Setting the density of YB2 (P6/mmm) by adjusting the share of Y replaced by Lu

This page records a search for the share of Y replaced by Lu at which the density of YB2 (P6/mmm) comes to 9.908 g/cm³, with a tolerance of 0.200 g/cm³. All runs use PET-OMAD-S in UPET 0.3.1. The set of possible runs is fixed: 0, 33.3, 66.7 and 100 %.

The first run, at 66.7 %, gives 8.331 g/cm³. That is too low, and a single run does not show which way to go, so a second run is made at 33.3 %. It gives 6.712 g/cm³. Drawing a straight line through the last two results puts the target at roughly 99 %. We therefore run at 100 %, the closest setting available, and get 9.961 g/cm³. The result lies within the tolerance, which ends the search after three runs.